For BaInAuAs2 (P3m1), I searched for the strain along [0001] under uniaxial stress that sets its density to 7.032 g/cm³, within 0.010 g/cm³, using MACE-MPA-0 in MACE. The settings available to me were limited to -3, -1.5, 0, +1.5 and +3 %.

My first run, at 0 %, gives 6.977 g/cm³. So far the value was too low. It is well established that stretching a crystal usually lowers its density, so the next setting to try was -3 %, and it gave 7.094 g/cm³. A straight line through the last two runs reaches the target at about -1.4 %. The nearest setting available is -1.5 %, and it gives 7.036 g/cm³. That result lies within the tolerance, so three runs were all it took.

For completeness, here are all the runs described above, in the order I made them.

```
strain (%)  density (g/cm³)
0                     6.977
-3                    7.094
-1.5                  7.036
```